AlBN2 (P-3m1): pressure required for a target minimum direct gap

The task is to find the pressure that brings the minimum direct gap of AlBN2 (P-3m1) to 1.365 eV, within 0.040 eV, with PBEsol+D3 calculations in GPAW 26.7.0. Structural relaxation had been carried out separately, with PBE+D3(BJ). Calculations are available only at 0, 1.5, 3, 4.5 and 6 GPa.

The first run, at 0 GPa, gives 2.136 eV. The first run, at the extreme end of the available settings, gives a value above the target, so only the settings on one side remain. The next is 1.5 GPa, which gives 1.888 eV. A linear estimate from the last two runs puts the target near 4.7 GPa. The closest setting available is 4.5 GPa, which gives 1.551 eV. By a linear estimate from the last two runs, the target lies at about 6.2 GPa. The nearest setting, 6 GPa, yields 1.383 eV. The result meets the target of 1.365 eV within the tolerance, so the search stops here.

In order of execution, the runs are as follows.

```
pressure (GPa)  minimum direct gap (eV)
0                                 2.136
1.5                               1.888
4.5                               1.551
6                                 1.383
```